Matching a required density of states near the Fermi level within crystals that contain cobalt

Using vdW-DF in SIESTA, we calculate the density of states near the Fermi level of 11 crystals that contain cobalt in sequence until one reaches 0.20 states/eV per atom within 0.03 states/eV per atom. All structures had been relaxed with PBEsol prior to these calculations.

Known values of mean atomic mass for the candidates are as follows.

\begin{tabular}{lr}
\hline
candidate & mean atomic mass (u) \\
\hline
Fe4Co2NiPd (P4mm) & 63.3 \\
Co3Ni4Cu3 (P3m1) & 60.2 \\
AlCo2Ni (P2\_1/m) & 50.9 \\
InCoNi (P3m1) & 77.5 \\
Co2NiPd (P2\_1/m) & 70.7 \\
La2HfCoO6 (P4/mmm) & 61.1 \\
MnFeCo3Ni3 (Pmm2) & 58.0 \\
CoNi2Si6 (P-3m1) & 38.3 \\
La2CoSiO6 (P4/mmm) & 46.1 \\
KYCo2O6 (P4/mmm) & 34.2 \\
CoNiGe (P3m1) & 63.4 \\
\hline
\end{tabular}

The choice of the next candidate follows a trend seen in earlier results for crystals that contain cobalt: a higher mean atomic mass mostly accompanies a higher density of states near the Fermi level. The search begins with Fe4Co2NiPd. Its calculated density of states near the Fermi level is 0.92 states/eV per atom. This is too high, so a crystal with a lower mean atomic mass follows: CoNi2Si6, with 38.3 u. It gives 0.18 states/eV per atom. This is the crystal sought, and the search ends after two runs.